Using PBE in VASP 6.6.1, I compute the maximum zone-centre phonon frequency without LO shift of one candidate after another among 12 crystals that contain potassium until one is at 516.5 cm⁻¹ to within 30.0 cm⁻¹.

Here is the volume per atom of each candidate, as known from earlier work:

| candidate | volume per atom (Å³) |
|---|---|
| KLaTi2O6 (I-42m) | 12.1 |
| Cs3KAg2As2 (Pm) | 36.9 |
| K3Sb (P6_3/mmc) | 44.2 |
| KNbF6 (P4_2/mcm) | 17.8 |
| K2ZrMoO6 (P4/mmm) | 13.6 |
| KTaO3 (cubic perovskite) | 13.1 |
| K2TiHgTe4 (I-42m) | 34.6 |
| KAg2PS4 (I-42m) | 23.4 |
| K2Pb2SbP (P3m1) | 36.1 |
| K2AuBi (F-43m) | 30.1 |
| K2S3 (Cmc2_1) | 28.5 |
| KPd2As2 (P4/mmm) | 21.1 |

For crystals that contain potassium, earlier results suggest that when the volume per atom is larger, the maximum zone-centre phonon frequency without LO shift is mostly lower. That guides my next pick.

The first candidate is KNbF6, and its maximum zone-centre phonon frequency without LO shift comes out as 658.5 cm⁻¹. To bring the value down I chose KAg2PS4, whose volume per atom of 23.4 Å³ is larger. Its result is 496.6 cm⁻¹. That matches 516.5 cm⁻¹ within tolerance, so I have my crystal.